Calculations with SevenNet-l3i5 in SevenNet determine the biaxial strain in the (111) plane at which the strain normal to the plane of InPt3 (Cu3Au type) comes to 1.9 %, within 0.2 %. The available settings are limited to -1.6, -0.8, +0.8 and +1.6 %.

The run at -0.8 % comes first and gives 0.9 %. So far the value was too low. The next setting, -1.6 %, lies on the side indicated by the fact that a crystal that is stretched in a plane usually gets thinner across it. Its result was 1.9 %. The target of 1.9 % is met within the tolerance, and the search is complete.